# Which biaxial strain in the (0001) plane gives GaP (wurtzite) the volume per atom I want

To find the biaxial strain in the (0001) plane at which the volume per atom of GaP (wurtzite) comes to 21.34 Å³, give or take 0.05 Å³, I did a series of PBE runs in VASP 6.6.1. I have -1.5, -0.75, 0, +0.75 and +1.5 % to choose from when setting up runs, and nothing in between.

I started at -0.75 %, which gives 20.58 Å³.
The result so far is too low. Since stretching a crystal usually gives it more volume, I moved to +0.75 %, which gives 21.10 Å³.
Drawing a straight line through the last two results puts the target near +1.44 %. So next is +1.5 %, giving 21.36 Å³.
This meets the target of 21.34 Å³ within the tolerance, and I stopped after three runs.